## Screening of sheets that contain selenium by electron affinity

Calculations with r2SCAN in GPAW 26.7.0 were performed for one candidate at a time, in order to identify among 12 sheets that contain selenium one whose electron affinity is 3.627 eV, within 0.060 eV. Prior to these calculations, the structures were relaxed with r2SCAN+D3(BJ). Values of the band gap, obtained in earlier calculations, are available for all candidates and are listed below.

```
candidate                   form  band gap (eV)
GaSe                    2 layers          2.091
Pt2SnSe4S2              2 layers          1.471
Bi2Se3                  3 layers          0.718
SnSe2       parallel, Se over Sn          0.884
HfSe2               single layer          0.987
Hf2TeSeS2           single layer          0.357
NbSeSBr2                2 layers          1.347
Sn4TeSe4S3          single layer          1.017
MoTeSe                  2 layers          1.248
AlSe                single layer          2.315
BiSbTe2Se           single layer          0.932
InSe                    3 layers          1.255
```

For sheets that contain selenium, earlier results indicate that the electron affinity is mostly smaller where the band gap is larger. This was taken into account when the candidates were chosen.

The calculation for MoTeSe, taken first, gave 4.425 eV. Too high a result led to the choice of a crystal with a larger band gap, namely GaSe (2.091 eV), which yielded 3.630 eV. The result matches the target of 3.627 eV, and the search among the crystals was ended.